### Searching crystals that contain manganese for a given minimum direct gap

There are 9 candidates, all crystals that contain manganese. The goal is a minimum direct gap of 0.76 eV, with a tolerance of 0.05 eV. Calculations use PBEsol in VASP 6.6.1, one crystal at a time.

Known values of the formation energy, from earlier calculations, are as follows:

\begin{tabular}{lrr}
\hline
candidate & structure & formation energy (eV/atom) \\
\hline
ZrMnO3 & R3c & -2.5969 \\
MnCdO3 & I4/mcm & -1.4322 \\
MgMn2O4 & Fddd & -2.0350 \\
CaMnO3 & R-3 & -2.3638 \\
Mn3O4 & Fdd2 & -1.6497 \\
Na4Mn4As3P & P4mm & -0.3873 \\
Mn4ZnCdO8 & F222 & -1.5985 \\
MnCrCdO4 & C2/c & -1.6537 \\
MnZnO3 & R-3 & -1.6755 \\
\hline
\end{tabular}

For crystals that contain manganese, formation energy and minimum direct gap tend to move in opposite directions. Earlier results show a higher formation energy mostly paired with a smaller minimum direct gap. This steers the choice.

First up: ZrMnO3, with a calculated minimum direct gap of 1.78 eV. The value lies above the target. A candidate with a higher formation energy is needed. MnCdO3, at -1.4322 eV/atom, gives 0.23 eV. A straight line through the last two results puts the target at a formation energy of about -1.8305 eV/atom. Of the remaining candidates, MnZnO3 comes nearest, at -1.6755 eV/atom. It gives 1.49 eV. The linear estimate calls for a formation energy near -1.5345 eV/atom. The closest remaining candidate is Mn4ZnCdO8, with -1.5985 eV/atom. The result is 0.86 eV. The target of 0.76 eV was not reached. The results point to a formation energy between -1.5985 eV/atom and -1.4322 eV/atom for the wanted crystal. This follows from the rule that guided the search. No untried candidate has a formation energy in that window. The best result was 0.86 eV, for Mn4ZnCdO8.